### Search over the biaxial strain in the (001) plane for a target density in W2Mo2Te5Se3 (Pm)

The target is a density of 8.142 g/cm³ ± 0.010 g/cm³ for W2Mo2Te5Se3 (Pm). The biaxial strain in the (001) plane is varied and each setting is evaluated with r2SCAN+D3(BJ) in VASP. Calculations are available only at the following settings: -1.5, -0.75, 0, +0.75 and +1.5 %.

The first setting, 0 %, yields 8.270 g/cm³. The current value is too high. Since stretching a crystal usually lowers its density, the next run uses +0.75 % and gives 8.207 g/cm³.

From a straight line through the last two runs, the target lies at about +1.52 %. The run at +1.5 %, the closest available setting, gives 8.141 g/cm³. This meets the target of 8.142 g/cm³ within tolerance, and the search stops.